Among 11 crystals with the rock-salt structure, we seek one whose effective electron mass is 0.28 mₑ within 0.01 mₑ, calculating candidates one by one with r2SCAN+D3(BJ) in GPAW 26.7.0. Earlier calculations give the band gap of each candidate, listed in the table below.

```
candidate	band gap (eV)
SrSe	2.65
BaS	2.50
AgCl	1.43
KCl	5.98
NaBr	5.08
AgBr	1.25
KI	4.68
CuBr	0.57
NaCl	6.11
SrS	2.92
RbBr	4.96
```

Within crystals with the rock-salt structure, those with a larger band gap have mostly shown a larger effective electron mass in earlier results, and the selection follows this rule.

The search opens with RbBr, at 0.38 mₑ. The next candidate, BaS, has a smaller band gap of 2.50 eV, chosen because the last result was too high. Its result is 0.43 mₑ. The step to BaS led away from the target, against the rule of thumb, so the band gap cannot be the whole story. The search carries on. Since the result exceeds the target, the next choice is AgBr, whose band gap of 1.25 eV is smaller. It yields 0.22 mₑ. Joining the last two points by a straight line gives about 1.61 eV as the band gap for the target. Among those left, AgCl at 1.43 eV is nearest, with a result of 0.28 mₑ. This is the crystal sought, and the search ends.